Here I determine, with PET-OMat-S calculations in UPET, the pressure at which Ge5TeSe4 (C2/m) has a change in volume per atom of -0.98 % within 0.10 %. Runs were possible only at 0.5, 1, 1.5 and 2 GPa, so the answer is limited to these settings.

Starting at 1 GPa, I get -1.96 %. This is below the target, and one run does not show which way to move. A second run at 0.5 GPa gives -1.01 %. It meets the target of -0.98 % within the tolerance, so I made no further runs.